Sought: the pressure that gives AlSb (zinc blende) a band gap of 1.127 eV, within 0.009 eV. All runs were made with PBEsol+D3 in SIESTA. No settings other than 0, 2, 4 and 6 GPa were considered in the calculations.

The search is started at 0 GPa, where 1.185 eV is obtained.

A value that was too high was obtained in the first run, which used one of the two extreme settings. The remaining candidates all lay on one side, and 2 GPa was taken next. The result was 1.122 eV.

This meets the target: at 2 GPa, 1.122 eV is obtained. In total, two runs were made.

From an interpolation between the runs, exactly 1.127 eV is expected at about 1.84 GPa.